Here the question is which crystal among 15 crystals of space group Cmmm that contain ruthenium reaches a mean nearest-neighbour distance of 2.676 Å, within 0.030 Å. We calculate the mean nearest-neighbour distance candidate by candidate with PBE in GPAW 26.7.0.

Below you find the mean atomic mass of each candidate, taken as known before the search starts.

| candidate | mean atomic mass (u) |
|---|---|
| Ru3O8 | 39.20 |
| TiNb3Ru4 | 91.36 |
| NiPtRu2 | 113.98 |
| BaSr2Ru3O9 | 50.65 |
| Al3Rh2Ru | 64.64 |
| TiRuO4 | 35.49 |
| IrRu3O8 | 51.95 |
| YRu2ReSi2 | 88.90 |
| Fe5Pt2Ru | 96.31 |
| Ru3PbO8 | 53.20 |
| RuWO4 | 58.15 |
| Co3RuSi8 | 41.88 |
| FeRu | 78.46 |
| TiRu4Mo3 | 92.50 |
| NbRu3O8 | 43.68 |

Earlier results for crystals of space group Cmmm that contain ruthenium show that those with a higher mean atomic mass mostly have a larger mean nearest-neighbour distance, and we use this to guide the choice of candidates.

We start with RuWO4, whose mean nearest-neighbour distance comes out as 1.973 Å. Since we are below the target, the next candidate should have a higher mean atomic mass. We choose NiPtRu2, whose mean atomic mass is 113.98 u, and get 2.648 Å. The search among the crystals is complete, since this one meets the target of 2.676 Å.